Calculations with MACE-MPA-0 in MACE are used to identify which of 11 crystals of space group I-4m2 has a maximum zone-centre phonon frequency without LO shift of 488.57 cm⁻¹, within 30.00 cm⁻¹. The candidates are treated one at a time. Values of the bulk modulus, known from earlier calculations, are tabulated below for all candidates.

| candidate | bulk modulus (GPa) |
|---|---|
| BaNiCuP2 | 72 |
| Si4SnC5 | 195 |
| TaInSi2O8 | 213 |
| TiSiO4 | 207 |
| FeCoPd2 | 175 |
| TiTaO4 | 124 |
| AlIn2Sb2P | 51 |
| LaFePtSi2 | 112 |
| TiMnN | 94 |
| GaIn2SbAs2 | 49 |
| YTi2TaO8 | 187 |

Among crystals of space group I-4m2, a higher bulk modulus has mostly gone with a higher maximum zone-centre phonon frequency without LO shift in earlier results, and the search makes use of this.

For BaNiCuP2, the first candidate, the calculated maximum zone-centre phonon frequency without LO shift is 273.82 cm⁻¹. With the value too low, TiTaO4 is chosen next for its higher bulk modulus of 124 GPa. Its result is 484.20 cm⁻¹. This identifies the crystal sought, after two runs.